Which of 12 crystals of space group Amm2 has a maximum atomic spin moment of 1.43 μB, within 0.10 μB? The maximum atomic spin moment is calculated with PBE in Quantum ESPRESSO, one candidate at a time.

Table: density of states near the Fermi level for each candidate, taken from earlier calculations.

| candidate | DOS within 0.2 eV of the Fermi level (states/eV per atom) |
|---|---|
| Fe2CoNiPd2 | 0.79 |
| Zr2VIr3Si3 | 0.52 |
| Al3CoCuRu | 0.45 |
| Mn3Ru3Ge2 | 0.93 |
| Be3CuO4 | 0.31 |
| MnFeNi3Pd3 | 0.69 |
| Mn3Co3Ge2 | 1.13 |
| NaLaNi2O4 | 0.36 |
| Ti2TaCo3Ge3 | 0.76 |
| CoNi3Pd2 | 1.37 |
| NaLaRu2O6 | 0.53 |
| NbMnB2 | 0.53 |

Among crystals of space group Amm2, a higher density of states near the Fermi level mostly goes with a larger maximum atomic spin moment, as earlier results show. The search uses this to pick candidates.

1. Starting with NaLaNi2O4, the maximum atomic spin moment comes out as 0.36 μB.
2. Too low, so we move to a higher density of states near the Fermi level. For MnFeNi3Pd3, with 0.69 states/eV per atom, the result is 3.64 μB.
3. The linear estimate from the last two results places the target near a density of states near the Fermi level of 0.47 states/eV per atom. The closest candidate left is Al3CoCuRu (0.45 states/eV per atom), which yields 0.43 μB.
4. A straight line through the last two points reaches the target at a density of states near the Fermi level near 0.52 states/eV per atom. Closest among the rest is Zr2VIr3Si3, with 0.52 states/eV per atom, giving 1.44 μB.

This crystal is the one sought, and the search ends.